### Matching a wanted minimum direct gap in BaHf2PbO6 (P4/mmm) by changing the biaxial strain in the (110) plane

You want to know what biaxial strain in the (110) plane brings the minimum direct gap of BaHf2PbO6 (P4/mmm) to 3.41 eV, give or take 0.01 eV. I find out with PBEsol in VASP. I can run the calculations at 0, +0.75, +1.5 and +2.25 % and at no other settings.

Starting at 0 %, I get a value of 3.57 eV. The first run was made at an extreme of the available settings, and the value obtained was too high. Only the settings on one side therefore remain, and +0.75 % is taken next. It gives 3.51 eV. A straight line through the last two results points to about +2.00 %. I run +2.25 %, the closest setting available, and it gives 3.39 eV. The results at +0.75 % and +2.25 % lie on either side of the target, so +1.5 % is next. It gives 3.45 eV. Although 3.41 eV falls between the results for the neighbouring settings +1.5 % and +2.25 %, neither of them comes within the tolerance, so the search ends without a match. Of the two, +2.25 % comes closest with 3.39 eV, and interpolating linearly between them puts the target near +2.00 %.